# Finding the pressure that gives CoSi (P2_13) a chosen melting point

We want the pressure that brings the melting point of CoSi (P2_13) to 2296 K, to within 20 K. Calculations with r2SCAN in VASP are used to find it. A machine-learned potential gave a first melting point, which was then corrected to r2SCAN. Calculations are available only at the following settings: 0, 4, 8 and 12 GPa.

The first run, at 0 GPa, gives 1900 K.

The first run used the setting at one end of the available range, and its result was too low. That leaves only the settings on one side, so the workflow moves on to 4 GPa, which gives 2077 K.

Drawing a straight line through the last two results, we expect the target near 8.9 GPa. We run the closest available setting, 8 GPa, and get 2238 K.

That step helped but did not reach the target. A run further on, at 12 GPa, gives 2307 K.

Since this is close enough to 2296 K, within the tolerance, no further runs are needed. The search took four runs in total.